Finding the share of Pt replaced by Pd at which YbPt5 (P6/mmm) has the density we want

The goal is a density of 13.922 g/cm³ for YbPt5 (P6/mmm), within 0.300 g/cm³. We look for the share of Pt replaced by Pd that gives it. The runs use PBEsol in VASP 6.6.1. Nothing between the listed points is computed. The available settings are 0, 20, 60, 80 and 100 %.

We start at 100 %. The result is 11.384 g/cm³.

At the extreme setting used first, the computed value is too low. The remaining settings lie on a single side, and 60 % is taken next. It gives 14.123 g/cm³.

That result falls inside the tolerance. The search ends here, with two runs in total.

Between the runs, interpolation gives about 62.9 % for a value of exactly 13.922 g/cm³.